Among 10 crystals of space group P3m1, we look for one whose maximum atomic spin moment comes to 1.94 μB, with a tolerance of 0.10 μB. We compute the maximum atomic spin moment candidate by candidate, using PBEsol in GPAW.

Each candidate's volume per atom is known from earlier calculations. The values are as follows.

```
candidate   volume per atom (Å³)
CoNiSn                      13.3
Co7Ag2Sn3                   13.9
CrCuTeSe                    18.7
MnCd3As2I2                  31.7
VSi3C4                      10.6
TiAlCo8W2                   11.7
AlCoAu                      14.1
Cu2PtRh                     13.2
CoIr                        12.5
InCoAgPd3                   15.2
```

Among crystals of space group P3m1, a larger volume per atom mostly goes with a larger maximum atomic spin moment, according to earlier results. This guides which candidate I pick next. The first candidate is VSi3C4, and its maximum atomic spin moment is 0.40 μB. The value falls short of the target. We therefore try CrCuTeSe, which has a larger volume per atom of 18.7 Å³, and obtain 2.83 μB. We fit a straight line to the last two results and obtain a volume per atom of about 15.7 Å³ for the target. The closest remaining candidate, InCoAgPd3 with 15.2 Å³, gives 1.92 μB. That is close enough to 1.94 μB, and the search ends with this crystal.